Using PBE in SIESTA, I compute the mean nearest-neighbour distance of one candidate after another among 15 crystals of space group C2/m until one is at 1.8768 Å to within 0.0400 Å. Known beforehand for all candidates: the mean atomic mass, as follows.

| candidate | mean atomic mass (u) |
|---|---|
| NbAlO4 | 30.65 |
| ZnCd3O4 | 58.33 |
| Ga4Ge3 | 70.97 |
| MnCuO2 | 37.62 |
| Ca2WN2 | 58.40 |
| GaInTe3 | 113.47 |
| Zr5Hf2N7 | 65.08 |
| ZrW5N6 | 91.21 |
| TiW5N6 | 87.59 |
| Hf6SiSnO16 | 61.40 |
| Bi4PClO4 | 96.63 |
| HfW5N6 | 98.48 |
| Y2Sc2GaN5 | 40.75 |
| Zr2Nb2ReW | 123.05 |
| NaLiCO3 | 14.99 |

Earlier results for crystals of space group C2/m show that those with a higher mean atomic mass mostly have a larger mean nearest-neighbour distance. I use this to choose the next candidate.

1. For ZnCd3O4, the first candidate, the result is 2.2601 Å.
2. Above target. Next candidate: NbAlO4, mean atomic mass 30.65 u, which is lower. It gives 1.8778 Å.

This is within tolerance, so the search ends here after two runs.